# Finding the pressure at which V3Si (Pm-3n) reaches a target density

Target: a density of 5.911 g/cm³ ± 0.020 g/cm³ for V3Si (Pm-3n). Runs with PBE in VASP vary the pressure until the target is met. Runs are possible only at 0, 3, 6, 9 and 12 GPa.

The first run, at 9 GPa, gives 6.025 g/cm³. The current result is too high. It is known that pressure raises the density. This points to 6 GPa, which gives 5.945 g/cm³.

The change points the right way but falls short. We continue to 0 GPa and get 5.774 g/cm³. The target falls between the values at 0 GPa and 6 GPa. A run at 3 GPa, which lies between them, gives 5.861 g/cm³. The search ends without a match. The target of 5.911 g/cm³ lies between the results for 3 GPa and 6 GPa, two neighbouring settings, yet both miss by more than the tolerance. 6 GPa comes closest and gives 5.945 g/cm³. Linear interpolation puts the target at about 4.8 GPa.